### Matching a required band gap within a set of crystals of space group Cc

From 12 crystals of space group Cc, a crystal is to be identified whose band gap is 3.5 eV, within 0.1 eV. The band gap is obtained one candidate at a time from LDA calculations in GPAW 26.7.0. The geometries used here come from a relaxation carried out beforehand with r2SCAN. The mean atomic mass is known for every candidate and is given in the following table.

\begin{tabular}{lr}
\hline
candidate & mean atomic mass (u) \\
\hline
Ga2TeSeS & 75.6 \\
Ga2Se3 & 75.3 \\
GaIn2AsP2 & 72.7 \\
MgZn3O4 & 35.6 \\
AlAgTeS & 73.6 \\
Ca2MgTe3 & 81.2 \\
Mg2HfGeO6 & 39.6 \\
Si3Ge3N8 & 29.6 \\
NaH3SO5 & 13.8 \\
Ca2MgSe3 & 56.9 \\
SnSiO4 & 35.1 \\
AlInS3 & 47.6 \\
\hline
\end{tabular}

The choice is guided by earlier results for crystals of space group Cc: where the mean atomic mass is higher, the band gap mostly takes a smaller value. The first candidate is AlInS3, whose band gap comes out as 1.4 eV. The value is too low. Taking NaH3SO5 next, whose mean atomic mass is 13.8 u and thus lower, gives 5.4 eV. The last two results, joined by a straight line, point to a mean atomic mass of about 29.9 u. The nearest candidate left is Si3Ge3N8 (29.6 u), which gives 3.5 eV. As this agrees with the target value of 3.5 eV within the tolerance, this crystal is the one sought.